Finding the thickness of a film with (11-20) faces that gives InBPN (P3m1) its target mean nearest-neighbour distance

For InBPN (P3m1), we are looking for the thickness of a film with (11-20) faces that gives a mean nearest-neighbour distance of 1.761 Å within 0.002 Å. Each run is an r2SCAN calculation in the unnamed plane-wave code. The available settings are 5.1, 6.8, 8.4 and 10.1 Å, and nothing in between can be run.

The first run, at 5.1 Å, gives 1.738 Å. A value that is too low from the very end of the range narrows things down to one side. Our next run therefore used 6.8 Å, and it returned 1.747 Å. The value moved toward the target but fell short, so the next run is further along, at 8.4 Å, giving 1.762 Å. With that inside the tolerance, we can stop. The search used three runs altogether.